Tuning the ionisation energy of BiSb3Te6 (single layer) through the biaxial strain in its plane

The question here is at which biaxial strain in its plane the ionisation energy of BiSb3Te6 (single layer) reaches 5.210 eV, within 0.010 eV, and we answer it with PBE calculations in VASP. Keep in mind, though, that runs are possible at 0, +1, +2 and +3 % and nowhere in between.

First we try 0 %. That gives 5.133 eV. An extreme setting was tried first, and its value is too low. The search therefore moves to the remaining side, starting with +1 %, which yields 5.174 eV. Following a straight line through the last two results lands us near +1.9 %. Running at the closest setting, +2 %, we get 5.229 eV. Neither neighbouring setting does the job. The result for +1 % and the one for +2 % bracket the target of 5.210 eV, but both are outside the tolerance, so the search stops without a match. The nearer one is +2 %, at 5.229 eV, and interpolating linearly between them puts the target at about +1.7 %.